We look for a crystal with a shortest interatomic distance of 2.324 Å, within 0.030 Å, among 12 crystals that contain silicon. Each candidate is calculated separately with PBEsol, using the unnamed code. The following table lists the candidates together with their known mean atomic mass.

```
candidate           mean atomic mass (u)
SiC (P6_3mc)                          20
MoSi2 (I4/mmm)                        51
Ca3SiO (Imma)                         33
Ti3SiC2 (P6_3/mmc)                    33
SiC (wurtzite)                        20
Ti5Si3 (P6_3/mcm)                     40
Rh2Si (Pnma)                          78
SiO2 (CdI2 type)                      20
Ta5Si3 (I4/mcm)                      124
W5Si3 (I4/mcm)                       125
WSi2 (P6_222)                         80
RhSi (P2_13)                          65
```

Among crystals that contain silicon, a higher mean atomic mass has mostly gone together with a larger shortest interatomic distance in earlier results, and the search uses this as a guide.

The search starts with Rh2Si. Its calculated shortest interatomic distance is 2.397 Å. Since the last result is too high, RhSi is chosen next for its lower mean atomic mass of 65 u. The calculation gives 2.476 Å. The result for RhSi moved away from the target, contrary to the rule of thumb, so the mean atomic mass is evidently not all that counts. The search continues. As the result exceeds the target, we turn to a crystal with a lower mean atomic mass, namely Ti5Si3 (40 u), which yields 2.534 Å. The calculation for Ti5Si3 did not follow the rule of thumb, as its result lies further from the target. The mean atomic mass is thus only a rough guide, and the search proceeds. To bring the value down toward the target, we move to a lower mean atomic mass with SiC (P6_3mc), whose mean atomic mass is 20 u. Its result is 1.883 Å. Since the last result is too low, Ca3SiO is chosen next for its higher mean atomic mass of 33 u. The calculation gives 2.336 Å. This is the crystal the search was looking for, so no further candidates need to be checked.